## Controlling the volume per atom of Ta5NbC6 (P-6) through the pressure

To locate the pressure giving a volume per atom of 12.23 Å³ (within 0.01 Å³) for Ta5NbC6 (P-6), a series of PBE calculations was run in VASP. The grid of settings comprised 0, 1.5, 3 and 6 GPa only.

The search began at 0 GPa, where the value was 12.26 Å³. Because pressure lowers the volume per atom, and the result up to that point was too high, 3 GPa was chosen next. It gave 12.11 Å³. Since the results at 0 GPa and 3 GPa bracketed the target, 1.5 GPa was chosen next and gave 12.19 Å³. No available setting reproduced the target of 12.23 Å³ within the tolerance. It lay between the results for the neighbouring settings 0 GPa and 1.5 GPa. The better of these was 0 GPa, with 12.26 Å³, and a straight line through both results crossed the target at approximately 0.6 GPa.